For FeF3 (ReO3 type), the biaxial strain in the (001) plane is sought at which the density equals 3.122 g/cm³, within 0.009 g/cm³. Calculations with PBE+U, carried out in VASP 6.6.1, provide the answer. Only the settings -0.8, 0, +0.8 and +1.6 % are accessible to calculation.

Starting at 0 %, one obtains 3.186 g/cm³. The next run uses +0.8 % and gives 3.142 g/cm³. This setting was chosen because the value so far was too high, and stretching a crystal usually lowers its density.

Since the last result approached the target without reaching it, the setting is moved further on, to +1.6 %, yielding 3.098 g/cm³. For the neighbouring settings +0.8 % and +1.6 %, the results lie on either side of the target of 3.122 g/cm³. Neither is close enough to it. A linear estimate puts the target at about +1.16 %, and the closest of the available settings is +0.8 %, which gives 3.142 g/cm³.